Target formation energy in crystals that contain rubidium

Which of 12 crystals that contain rubidium has a formation energy within 0.080 eV/atom of -0.967 eV/atom? Candidates are calculated one by one with PBEsol in the unnamed plane-wave code.

The candidates and their known mean atomic mass are as follows.

| candidate | mean atomic mass (u) |
|---|---|
| RbIn2Au4 (I4/mcm) | 158 |
| Rb2PdI6 (Fm-3m) | 115 |
| Rb4FeAgF8 (C2/m) | 47 |
| RbKW2O6 (Fm-3m) | 59 |
| Rb2KTa3O9 (P3m1) | 60 |
| Cs5RbBr6 (P-3m1) | 102 |
| RbCuBr3 (Pbcn) | 78 |
| Rb2PbO2 (P2_12_12_1) | 82 |
| RbGaSbH (P3m1) | 69 |
| RbBiF6 (R-3) | 51 |
| Rb2PbO3 (Cmcm) | 71 |
| Cs5RbO6 (Imm2) | 71 |

The choice is guided by earlier results for crystals that contain rubidium: a higher formation energy is mostly found where the mean atomic mass is higher. Starting with Rb2KTa3O9, the result is -2.685 eV/atom. The result is too low, so the next candidate has a higher mean atomic mass: Rb2PdI6, at 115 u. It gives -0.975 eV/atom. The result matches the target of -0.967 eV/atom within the tolerance, so this crystal is the one sought.